This part concerns BaYCuAgO5 (P4mm). Using PBE calculations in VASP 6.6.1, I search for the biaxial strain in the (001) plane at which its volume per atom is 14.035 Å³, give or take 0.010 Å³. Runs are possible only at -1, -0.5, 0, +0.5 and +1 %, so the answer has to come from these settings.

At +1 % I get 14.089 Å³. The value so far was too high. Since stretching a crystal usually gives it more volume, I moved to 0 %, on the side this points to, and obtained 13.974 Å³. Fitting a line to the last two runs puts the target at about +0.53 %, so I went to +0.5 % as the nearest setting. It gives 14.030 Å³. This is within the tolerance, so I stopped the search after three runs.